Using PBEsol in VASP 6.6.1, we determine the strain along [0001] under uniaxial stress at which GaCuO2 (P6_3/mmc) attains a mean nearest-neighbour distance of 1.9067 Å, to within 0.0020 Å. We compute this quantity only at -1, 0, +1 and +2 %.

At 0 %, the calculation yields 1.8822 Å. The value so far is too low. Since stretching a crystal usually moves its atoms apart, the next run uses +1 %, which gives 1.8935 Å.

From a linear estimate, the target lies at about +2.2 %. The nearest setting we can use is +2 %, and it yields 1.9054 Å. This result lies within the tolerance, and the search ends.